Out of 11 crystals of space group P4mm, I looked for one with a maximum atomic spin moment of 4.13 μB, within 0.20 μB. Each candidate was calculated in turn using PBE in CP2K 2026.2. Prior to the calculations reported here, each structure was relaxed with PBEsol.

Earlier calculations give the density of states near the Fermi level for every candidate, as shown in the following table.

```
candidate   DOS within 0.2 eV of the Fermi level (states/eV per atom)
CrInCuRu                                                         1.37
VCdO3                                                            0.42
Mn3Fe3Sn2                                                        0.69
CrFeCu2Sb2                                                       0.80
Mn2Au2SbAs                                                       0.48
NiIrRuGe                                                         1.45
Mn2Cu2SbAs                                                       0.35
TiAlCoIr                                                         0.50
Ni3Pd2Pt3                                                        2.06
FeCu2MoSb2                                                       1.42
Al3CoNiRh                                                        0.38
```

Previous results indicate that, for crystals of space group P4mm, those with a higher density of states near the Fermi level tend to have a smaller maximum atomic spin moment. I used this to select the candidates.

I began with FeCu2MoSb2, which gives 0.00 μB. As this is too low, a crystal with a lower density of states near the Fermi level was needed, and Mn2Cu2SbAs, at 0.35 states/eV per atom, gives 3.96 μB. Since this is within the tolerance, the search ended here with the crystal that was being looked for, having needed two runs.